The question is which of 9 crystals that contain silicon has an effective hole mass of 2.435 mₑ, within 0.040 mₑ. I calculated candidates one at a time using PBE in SIESTA 5.4.2. Structure relaxation was done earlier with r2SCAN, and I kept those structures here. From earlier calculations I have the band gap for every candidate:

| candidate | structure | band gap (eV) |
|---|---|---|
| Ca2TiSiO6 | Fm-3m | 2.47 |
| Hf2Si2SO7 | Cm | 3.36 |
| HfSi2GeO8 | Pmmm | 1.58 |
| Si9Ge2Sn | Cm | 0.35 |
| Si4GeSn2PbO16 | Cm | 1.43 |
| ScAlSi2O7 | C2 | 4.53 |
| ZrSiO4 | P2_12_12 | 2.96 |
| ZrSiC2 | P6_3mc | 0.85 |
| Si2GeSnO8 | Pmmm | 2.24 |

I chose the next candidate using a trend from earlier results for crystals that contain silicon: where the band gap is larger, the effective hole mass is mostly larger as well.

First candidate: HfSi2GeO8, with 1.730 mₑ.

Too low. I moved to ZrSiO4, whose band gap is larger at 2.96 eV, and got 1.633 mₑ.

The result for ZrSiO4 moved away from the target, against the rule of thumb, so band gap is not all that counts. I continued the search. Since the result is below the target, I picked ScAlSi2O7, with a larger band gap of 4.53 eV. Its result is 2.422 mₑ.

That is close enough to 2.435 mₑ, so the search ends with this crystal.